# A crystal of the required degree of spin polarisation near the Fermi level among crystals that contain vanadium

The target was a degree of spin polarisation near the Fermi level of 11.34 %, with a tolerance of 2.00 %, and the candidates were 11 crystals that contain vanadium. Each run used PBEsol in the unnamed plane-wave code and covered a single candidate.

The mean nearest-neighbour distance of each candidate was already known from earlier calculations and is listed below.

```
candidate	structure	mean nearest-neighbour distance (Å)
VAgSe2	R-3m	2.6161
Ba2VSbO6	Pm	1.9990
Ca2HfVO6	P4/mmm	2.0711
NaVSe2	R-3m	2.6490
Ca2VSnO6	P4/mmm	2.0631
TiV3O6	R3	1.9501
VPb2AsO6	P4/mmm	2.1004
V2O3	R-3c	1.9470
LiVSe2	R-3m	2.5795
VPb2SbO6	P4/mmm	2.1261
V2Pd3PtGe2	Pm	2.5941
```

For crystals that contain vanadium, earlier results indicated that a larger mean nearest-neighbour distance mostly went with a higher degree of spin polarisation near the Fermi level. We used this to choose among the candidates.

1. We began with VPb2SbO6 and obtained 81.74 %.
2. Since the last result was too high, a candidate with a smaller mean nearest-neighbour distance was taken. For V2O3 (1.9470 Å), 11.77 % was obtained.

With 11.77 %, V2O3 met the target of 11.34 %, after two runs.